PBE+D3(BJ) calculations in VASP are used to find at which biaxial strain in the (0001) plane the mean nearest-neighbour distance of Sn3SeS5 (P3m1) equals 2.602 Å, within 0.001 Å. The accessible settings are limited to -0.75, 0, +0.75 and +1.5 %, and no intermediate values can be run.

A first run at +0.75 % yields 2.610 Å.

Physically, stretching a crystal usually moves its atoms apart. The value so far being too high, the next run uses 0 % and produces 2.602 Å.

The search is complete, since this value is within the tolerance.